Task: determine the biaxial strain in the (001) plane for which the density of states near the Fermi level of HfTi2NbO8 (Pmmm) equals 0.367 states/eV per atom to within 0.006 states/eV per atom, using r2SCAN calculations in VASP. Calculations can only be run at the following settings: -3.6, -2.4, -1.2 and 0 %.

We start at 0 % and obtain 0.458 states/eV per atom.

The first run, at the outermost setting, gave a value that is too high. With that, the search can only move in one direction. Next comes -2.4 %, with a result of 0.368 states/eV per atom. This falls within the tolerance, which ends the search.